MACE-MPA-0 calculations in MACE locate the biaxial strain in the (0001) plane that gives AlGaB2N4 (P3m1) a strain normal to the plane of -0.27 %, within 0.05 %. We can run calculations only at -1.5, -0.75, +0.75 and +1.5 %.

The first run, at +1.5 %, gives -0.51 %. The current result is too low, and a crystal that is stretched in a plane usually gets thinner across it. The search therefore tries -0.75 % next and obtains 0.26 %.

A linear estimate from the last two results points to roughly +0.80 %, so the next run goes to +0.75 %, the closest available setting, and returns -0.26 %. The result lies within the tolerance, which ends the search after three runs.